A crystal is sought among 11 crystals that contain silver whose volume per atom lies within 0.50 Å³ of 20.92 Å³. The candidates are calculated in turn with PBEsol, run in VASP.

The mean atomic mass of each candidate is already known and listed below.

| candidate | structure | mean atomic mass (u) |
|---|---|---|
| LiAg | CsCl type | 57 |
| Zn3Ag3AsP2 | P-6 | 73 |
| Ag3Pb | Fm-3m | 133 |
| Ag3Sn | I4/mmm | 111 |
| Ag3Pb3AsP2 | P-6 | 120 |
| AgSn2As2 | R-3m | 99 |
| AlGa3Ag4Te4Se4 | C2 | 93 |
| Mg4AgPd3Sb4 | P-43m | 84 |
| Ni2CuAgPd2 | Amm2 | 84 |
| AgI | zinc blende | 117 |
| YAgTeS | Pmm2 | 89 |

Among crystals that contain silver, earlier results show a common trend: the higher the mean atomic mass, the larger the volume per atom, in most cases. This trend directs the search.

1. The first candidate is AgSn2As2. Its volume per atom comes out as 22.83 Å³.
2. Since the value exceeds the target, we turn to a crystal with a lower mean atomic mass, AlGa3Ag4Te4Se4 (93 u). Its result is 26.96 Å³.
3. The result for AlGa3Ag4Te4Se4 moved away from the target, contrary to the rule of thumb. The mean atomic mass is therefore not all that determines the result. The search continues. A candidate with a lower mean atomic mass should bring the value down. The next one is Zn3Ag3AsP2, whose mean atomic mass is 73 u, and it gives 16.72 Å³.
4. The value is too low. Moving to a higher mean atomic mass, we calculate YAgTeS, whose mean atomic mass is 89 u, and obtain 24.53 Å³.
5. The value is too high. Moving to a lower mean atomic mass, we calculate Mg4AgPd3Sb4, whose mean atomic mass is 84 u, and obtain 20.99 Å³.

This matches the target of 20.92 Å³ within the tolerance. The crystal sought has been found.